Finding the biaxial strain in the (0001) plane that gives MnSnO3 (R-3) the strain normal to the plane I want

The aim is to locate the biaxial strain in the (0001) plane for which the strain normal to the plane of MnSnO3 (R-3) comes to 1.092 % within 0.200 %, using rigid-ion Morse in LAMMPS. We can run the calculation at -3, -1.5, +1.5 and +3 % and at no other setting.

The search begins at +1.5 %, which gives -1.162 %. Because a crystal that is stretched in a plane usually gets thinner across it, a result that is too low points toward -1.5 %. Running that setting gives 1.215 %. The result is within the tolerance, which ends the search after two runs.